Calculations with PBEsol in Quantum ESPRESSO were run on 11 crystals that contain gallium, one at a time, to find one whose band gap reached 3.130 eV within 0.100 eV.

The volume per atom of each candidate was already known from earlier calculations:

| candidate | structure | volume per atom (Å³) |
|---|---|---|
| GaIn4Sb3P2 | Imm2 | 29.2 |
| GaIn3Sb3As | Amm2 | 31.5 |
| Y2GaAsN4 | Pm | 15.1 |
| GaBP2 | P-4m2 | 15.4 |
| Ga3Au | Fm-3m | 17.5 |
| Al4GaBN6 | P3m1 | 9.9 |
| Al6GaBN8 | F-43m | 10.0 |
| Ga4As3P | Pm | 22.0 |
| Ga3BP2N2 | P-4m2 | 13.3 |
| Ga2FeO4 | spinel | 10.5 |
| Ga3In3As5N | Pm | 22.9 |

Previous results for crystals that contain gallium had shown that the band gap was mostly smaller where the volume per atom was larger. This was used to pick candidates.

Run 1 was on Y2GaAsN4. The band gap came to 0.640 eV. Since the value was too low, the next candidate needed a smaller volume per atom. Al4GaBN6, at 9.9 Å³, was run and gave 3.486 eV. A linear estimate gave a volume per atom of about 10.6 Å³ for the target. Among the remaining crystals, Ga2FeO4 (10.5 Å³) came nearest. It gave 0.000 eV. Too low, so a crystal with a smaller volume per atom was taken next: Al6GaBN8 (volume per atom 10.0 Å³). It gave 3.099 eV. That matched the target of 3.130 eV within the tolerance, and the search among crystals stopped here.